The target is a band gap of 3.33 eV for BN (P6_3/mmc), to within 0.02 eV. Runs with PBE in GPAW 26.7.0 at different values of the pressure are used to locate it. The geometries were taken from an earlier relaxation with rev-vdW-DF2. Only the settings 0, 1.5, 3 and 4.5 GPa were available for the runs.

At 0 GPa, the starting point, the result is 3.52 eV.

With the first run at the extreme setting and its value too high, there is no room to move outward. The search proceeds with 1.5 GPa and obtains 3.33 eV. This is within the tolerance, and the search ends with two runs in total.